# Adjusting the strain along [001] under uniaxial stress to set the uniaxial stress of In2Co (Fddd)

Calculations with HSE06 in the unnamed plane-wave code were made to find at which strain along [001] under uniaxial stress the uniaxial stress of In2Co (Fddd) would come to -1.22 GPa, with a tolerance of 0.20 GPa. Calculations could be performed at -1.5, -0.75, +0.75 and +1.5 %, and at these settings alone.

At -1.5 %, the first calculation yielded -2.48 GPa.

The value obtained so far was too low. Since more stretching needs more tensile stress, the next run used +0.75 %, which gave 1.15 GPa.

A straight line through the last two runs reached the target at about -0.72 %. The nearest available setting was -0.75 %, which gave -1.21 GPa.

It fell within the tolerance, so the search stopped at this point.